The question here is which pressure brings the band gap of SrZr2PbO6 (P4/mmm) to 3.170 eV, within 0.010 eV. We answer it with PBE calculations in Quantum ESPRESSO. Results can be obtained for 0, 3, 6, 9 and 12 GPa and nothing in between.

We start at 0 GPa and get 3.051 eV.
The opening run sat at one end of the range of settings, and its value was too low. With only one direction left to explore, we move to 3 GPa, which produces 3.108 eV.
A straight line through the last two runs reaches the target at about 6.3 GPa. The nearest available setting is 6 GPa, which gives 3.163 eV.
This meets the target of 3.170 eV within the tolerance, so no further runs are needed. In all, the search took three runs.